Which of 8 crystals that contain gallium has a density of states near the Fermi level of 0.30 states/eV per atom, within 0.01 states/eV per atom? We calculate the density of states near the Fermi level for one candidate at a time with LDA+SOC in GPAW 26.7.0. All calculations use structures relaxed beforehand with PBE. Below, each candidate appears with its known mean atomic mass.

```
candidate,structure,mean atomic mass (u)
GaInSb2,C2/m,107
LiGa2Au,Heusler,86
GaAlSb2,C2/m,85
Ga2AgAu,Heusler,111
GaInSbAs,P3m1,95
Ga2SbAs,R3m,84
Ga2AuPd,Heusler,111
Ga2SbAsP2,Imm2,66
```

The search draws on earlier results for crystals that contain gallium, which show that a higher mean atomic mass mostly comes with a higher density of states near the Fermi level.

First, we calculate GaInSbAs and obtain 0.11 states/eV per atom. Too low, so we turn to Ga2AuPd, whose mean atomic mass of 111 u is higher. It gives 0.30 states/eV per atom. With this result, the crystal matches the target, and the search finishes.